Picking a crystal with a given effective hole mass from crystals of space group P2

Using PBEsol in VASP, we calculate the effective hole mass of 12 crystals of space group P2 one by one until one comes within 0.070 mₑ of 0.334 mₑ.

Earlier calculations give the band gap for each candidate:

\begin{tabular}{lr}
\hline
candidate & band gap (eV) \\
\hline
MgZn2CdSe2S2 & 1.5 \\
Zn6TeSe3S2 & 0.5 \\
SiGeSnSe6 & 0.3 \\
HfTi3O8 & 2.7 \\
Ca2AgAu3Si2S8 & 0.7 \\
Si2GeSnS8 & 1.9 \\
V2GaInO8 & 1.6 \\
Si2GeSnSe8 & 1.2 \\
Ti3GeO8 & 2.1 \\
Si2GeSnO8 & 2.8 \\
LaYNb2O8 & 3.4 \\
Zr2Si3GeO12 & 4.3 \\
\hline
\end{tabular}

In earlier results for crystals of space group P2, the crystals with a larger effective hole mass were mostly the ones with a larger band gap, so we use the band gap to guide the search.

The first candidate, LaYNb2O8, gives 1.855 mₑ.

That is too high. The next candidate, MgZn2CdSe2S2, has a smaller band gap (1.5 eV) and gives 0.350 mₑ.

This is close enough to the target of 0.334 mₑ, so the search ends with this crystal after two runs.